Films that contain gallium: selection by ionisation energy

Among 9 films that contain gallium, a crystal with an ionisation energy of 4.9 eV, to within 0.1 eV, was sought. Candidates were calculated one after another with r2SCAN+D3(BJ), using the unnamed code. The crystal structures had been relaxed beforehand with r2SCAN. The following table records the band gap of the candidates, taken from calculations made earlier.

| candidate | crystal structure | film | band gap (eV) |
|---|---|---|---|
| AlGa3P2N2(010) | Cm | 8.8 Å | 1.72 |
| LuGaO3(11-20) | R3c | 5.4 Å | 3.23 |
| ScGa3C3(11-20) | P-6m2 | 6.9 Å | 0.50 |
| Ga3InSb2As2(11-20) | P3m1 | 10.7 Å | 0.89 |
| Sr2GaSbO6(100) | I4/m | 5.5 Å | 2.51 |
| Al2Ga2GeO8(001) | C2/m | 15.2 Å | 2.15 |
| Ga2O3(001) | C2/m | 5.6 Å | 2.05 |
| AlGaIn2Sb4(010) | Cm | 6.8 Å | 0.37 |
| GaIn5N6(10-10) | P31m | 5.2 Å | 0.48 |

Earlier work on films that contain gallium had shown a general tendency for a larger band gap to accompany a higher ionisation energy, and the search followed this tendency.

The first candidate was ScGa3C3(11-20), whose ionisation energy came out as 3.8 eV. Being too low, the result led to the choice of AlGa3P2N2(010), a crystal with a larger band gap of 1.72 eV, which yielded 5.6 eV. The value lay above the target, so the search moved to a smaller band gap. For Ga3InSb2As2(11-20), with 0.89 eV, the calculation gave 4.9 eV. This crystal matched the target of 4.9 eV, and the search ended after three runs.